Finding the strain along [1-100] under uniaxial stress that gives NbS (NiAs type) a target density

We search for the strain along [1-100] under uniaxial stress at which the density of NbS (NiAs type) reaches 6.621 g/cm³ within 0.007 g/cm³, computing each run with PET-MAD-S 1.6 in UPET 0.3.1. Runs are possible only at -3, -1.5, 0, +1.5 and +3 %, and the search therefore stays within this set.

The first run, at -1.5 %, gives 6.658 g/cm³.

So far the value is too high. We know that stretching a crystal usually lowers its density. The next run therefore uses 0 % and returns 6.624 g/cm³. This is close enough to the target of 6.621 g/cm³, and the protocol ends after two runs.